### Finding the biaxial strain in the (0001) plane that gives ScAlGa2O6 (R3) a chosen minimum direct gap

For ScAlGa2O6 (R3), the minimum direct gap should reach 3.990 eV, within 0.050 eV. The biaxial strain in the (0001) plane needed is found with PBE in Quantum ESPRESSO 7.5. Calculations are available only at -3, -1.5, 0, +1.5 and +3 %.

The first run, at 0 %, gives 3.811 eV. The result lies below the target, and one run cannot tell which way to move. Trying −1.5 % gives 3.992 eV. That lies close enough to the target of 3.990 eV, and the search stops here.